# The biaxial strain in the (0001) plane at which AlGaAsN (P3m1) reaches the target mean nearest-neighbour distance

The aim is to find the biaxial strain in the (0001) plane at which AlGaAsN (P3m1) has a mean nearest-neighbour distance of 2.079 Å, to within 0.001 Å. Each run uses PBEsol in VASP. Only the settings -1.6, -0.8, 0, +0.8 and +1.6 % can be computed.

A first calculation at 0 % yields 2.084 Å. It is established that stretching a crystal usually moves its atoms apart. With the value so far too high, the search continues at -1.6 %. The result is 2.075 Å. By a linear estimate from the two most recent runs, the target lies at about -0.89 %. At -0.8 %, the nearest available setting, the result is 2.079 Å. With the target at 2.079 Å, the result falls within the tolerance. The search therefore stops.